The task is to find the pressure at which ZrHfTi2Si8 (Cm) has a density of 5.260 g/cm³, give or take 0.020 g/cm³. We use PBE in VASP and try one setting after another. Only 0, 2, 4, 6 and 8 GPa are available as settings for the runs, and any answer must be chosen from among them.

We begin with a first run at 6 GPa, which gives 5.507 g/cm³. Because the current value is too high, we need to push it the other way. Here a basic physical fact helps: pressure raises the density. Following it, we choose 4 GPa and obtain 5.432 g/cm³. From a linear estimate based on the latest two runs, the target should be reached at about −0.6 GPa. We choose 0 GPa as the nearest setting and obtain 5.274 g/cm³. This is close enough to 5.260 g/cm³ to count as a match, so no further runs are needed. In total we made three runs.